### The density of MgCdNF (P3m1) as a function of biaxial strain in the (0001) plane

At which biaxial strain in the (0001) plane does the density of MgCdNF (P3m1) reach 4.55 g/cm³, within 0.01 g/cm³? This is answered here by calculations with PBEsol in VASP. For reference, the available settings are -1.5, 0, +1.5 and +3 %, and no others.

At −1.5 %, the first calculation yields 4.68 g/cm³. So far the result is too high, and stretching a crystal usually lowers its density. The search therefore continues with +1.5 %, and the value becomes 4.55 g/cm³. The value is now close enough to 4.55 g/cm³, and the search ends after two runs.